At which share of Mg replaced by Zn does the longitudinal speed of sound of MgF2 (rutile) reach 5.72 km/s, within 0.08 km/s? Calculations with PBEsol in VASP answer this. The runs are limited to 0, 25, 50, 75 and 100 %.

The search begins with a run at 25 %, which gives 6.77 km/s. The value is too high. With one point the direction is unclear. At 50 %, the second run gives 6.33 km/s. A straight line through the last two runs reaches the target at about 85 %. The nearest available setting is 75 %. It gives 5.99 km/s. A straight line through the two latest points suggests 95 %. Running at 100 %, as close as the settings allow, gives 5.70 km/s. This result meets the target. The search stops after four runs.